I ask at which thickness of a film with (110) faces the mean nearest-neighbour distance of AgGaS2 (I-42d) reaches 2.285 Å, within 0.001 Å, and answer this with PET-OMAD-S+D3(BJ) calculations in UPET. Only the settings 6, 8, 10 and 12 Å could be computed, so the answer has to be chosen from among them.

I start at 10 Å and obtain 2.290 Å. The value lies above the target. With only one point I cannot tell the direction, so I try 12 Å next and obtain 2.296 Å. The previous step led away from the target. A run on the other side, at 6 Å, yields 2.272 Å. I take 8 Å next, between 6 Å and 10 Å, whose results lie on either side of the target. It gives 2.285 Å. The result agrees with 2.285 Å within the tolerance, which concluded the search. In total I made four runs.